Effect of strain along [010] under uniaxial stress on the transverse strain of Cu2Au3Pd2Si3 (P2/m)

Calculations with MACE-MPA-0 in MACE were run to find the strain along [010] under uniaxial stress that brings the transverse strain of Cu2Au3Pd2Si3 (P2/m) to 0.688 %, within 0.060 %. Calculations can only be run at -1.6, -0.8, +0.8 and +1.6 %.

With the first setting, +1.6 %, the value is -0.646 %. So far the value is too low. Since a crystal that is stretched in one direction usually shrinks across it, the next setting lies on the side that corrects this, and +0.8 % gives -0.323 %. According to a straight line through the last two runs, about -1.70 % should meet the target. The run at -1.6 %, the closest setting, gives 0.652 %. Since the result falls within the tolerance of the target, the search ends.